I search for the biaxial strain in the (0001) plane at which the transverse speed of sound of SrAlGeH (P3m1) comes to 3.142 km/s, accepting a deviation of 0.007 km/s. Each run is a PBEsol calculation in Quantum ESPRESSO. For the calculations, I am limited to -1, 0, +1 and +2 %.

The first run, at +1 %, gives 3.157 km/s. This is too high, and one run does not tell me which way to go, so I try +2 %. It gives 3.121 km/s. Since +1 % and +2 % are adjacent settings whose results straddle the target of 3.142 km/s, and both fall outside the tolerance, no setting succeeds. I report +1 % as the closest, with 3.157 km/s, and an interpolated estimate of about +1.4 %.